We look for a maximum zone-centre phonon frequency without LO shift of 334.4 cm⁻¹, within 30.0 cm⁻¹, among 15 crystals of four elements. The maximum zone-centre phonon frequency without LO shift is calculated with SevenNet-0 in SevenNet, one candidate at a time.

From earlier calculations, each candidate has a known mean nearest-neighbour distance. The table collects them.

```
candidate,structure,mean nearest-neighbour distance (Å)
Al6CoNiRu,P3m1,2.44
TiFe2BiO6,R3,2.00
HfTa2Nb4N7,C2/m,2.19
BaCdCuPd,F-43m,3.13
Na6AsPO8,P23,1.91
LaYTi2Se6,Fm-3m,2.67
GaInCu2O4,Imm2,1.92
Ga3InGe2S8,C222,2.42
HfMoCN,I-4m2,2.15
CuSi2SnO6,C2/c,1.72
Ba2TiPbO6,P4mm,2.16
ScGaCu2O4,P-3m1,1.91
CoNiRuGe6,P3m1,2.47
Na2VNiO4,C2/m,2.07
TiGe2SnO6,Fm-3m,2.12
```

Earlier results give us a rule of thumb for crystals of four elements. When the mean nearest-neighbour distance is larger, the maximum zone-centre phonon frequency without LO shift is mostly lower. This guides which candidate we try. We begin with GaInCu2O4 and get 712.4 cm⁻¹. We are above the target. So we look for a larger mean nearest-neighbour distance. Ga3InGe2S8, at 2.42 Å, gives 325.9 cm⁻¹. That is close enough to 334.4 cm⁻¹. This crystal is the one we wanted.